A band gap of 2.1 eV, within 0.1 eV, is the target of this search among 11 crystals that contain oxygen. For each candidate, the band gap is obtained from a separate LDA calculation in ABINIT. Prior to these calculations, all structures were relaxed with PBEsol.

The candidates are listed below together with their mean atomic mass, which is known beforehand.

| candidate | structure | mean atomic mass (u) |
|---|---|---|
| SiGeO4 | Cmmm | 27 |
| NbPb2BiO6 | Pmm2 | 81 |
| ScNbO4 | Cmmm | 34 |
| TiGeO4 | Cmmm | 31 |
| ZrHfNO | R3m | 75 |
| Ba3Ti2O7 | Fmm2 | 52 |
| ZnSnO3 | R32 | 46 |
| W3GeO8 | Immm | 63 |
| Ba2HfPbO6 | P4/mmm | 76 |
| CO2 | P6_322 | 15 |
| LiAuIr2O6 | R3 | 68 |

Earlier results for crystals that contain oxygen show that those with a higher mean atomic mass mostly have a smaller band gap. This is used to guide the choice of candidates.

1. The search starts with NbPb2BiO6, which gives 1.3 eV.
2. The last result falls short of the target. A candidate with a lower mean atomic mass is therefore calculated: ZrHfNO (75 u), which yields 0.0 eV.
3. Contrary to expectation, ZrHfNO gives a value further from the target. This indicates that the mean atomic mass is not all that counts, and further candidates are considered. A lower mean atomic mass is sought in the next candidate because the last result lies below the target. This leads to Ba3Ti2O7, with 52 u, which gives 2.1 eV.

The search ends here, since this crystal reaches the target of 2.1 eV within the tolerance after three runs.